# Locating the biaxial strain in the (001) plane at which Mn5CdSe (P4/mmm) reaches a target volume per atom

Mn5CdSe (P4/mmm): the biaxial strain in the (001) plane is sought at which the volume per atom equals 14.271 Å³ within 0.020 Å³. Runs use PBEsol in VASP 6.6.1. The available settings are limited to -1.6, -0.8, 0, +0.8 and +1.6 %.

The search begins at 0 %, with a result of 14.219 Å³. The result so far is too low, and stretching a crystal usually gives it more volume. This points to +1.6 %, which gives 14.433 Å³. Since the target falls between the results at 0 % and +1.6 %, the next run is at +0.8 %. It gives 14.327 Å³. The search ends without a match. Settings 0 % and +0.8 % are adjacent and bracket the target of 14.271 Å³. Neither result is within tolerance. Closest: 0 %, with 14.219 Å³. A straight line between them gives about +0.39 %.